Search over biaxial strain in the (001) plane for a target mean nearest-neighbour distance in TiSi2O6 (C222)

At what biaxial strain in the (001) plane does the mean nearest-neighbour distance of TiSi2O6 (C222) come to 1.652 Å, within 0.001 Å? To answer this, we ran calculations with PW91 in VASP at a sequence of settings. Our runs are restricted to 0, +1, +2 and +3 %, which means any answer must come from among these points.

We began at 0 % and obtained 1.650 Å. Since stretching a crystal usually moves its atoms apart, and the value found so far was too low, the search shifted to +2 %, where the result was 1.655 Å. From a linear estimate based on the last two runs we expected the target at about +0.8 %, so we ran at +1 %, the closest setting available, and obtained 1.652 Å. That is close enough to the target of 1.652 Å, and no further runs were needed.